Task: find the strain along [100] under uniaxial stress at which the uniaxial stress of FeCoNi (Imm2) reaches 4.151 GPa, within 0.500 GPa. Calculations use PBEsol in VASP. Calculations are restricted to the settings -2, -1, +1 and +2 %.

At -2 %, the first calculation yields -5.409 GPa. Status: the value is too low. It is known that more stretching needs more tensile stress. Setting +1 % lies on the side this indicates, and its result is 2.218 GPa.

By a linear estimate the target lies at about +1.8 %. The nearest setting, +2 %, is run next and gives 4.155 GPa. That meets the target of 4.151 GPa within the set tolerance, so no further runs are needed.